## WP2 (Cmc2_1): density against biaxial strain in the (100) plane

For WP2 (Cmc2_1), the density is to be brought to 9.28 g/cm³ within 0.03 g/cm³ by choosing the biaxial strain in the (100) plane. Runs use HSEsol+SOC in the unnamed plane-wave code. No setting other than -2, -1, 0, +1 and +2 % can be run.

The first run, at 0 %, gives 9.53 g/cm³. +2 % is tried next because the value so far is too high and stretching a crystal usually lowers its density. The result is 9.27 g/cm³. This is close enough, and the search ends.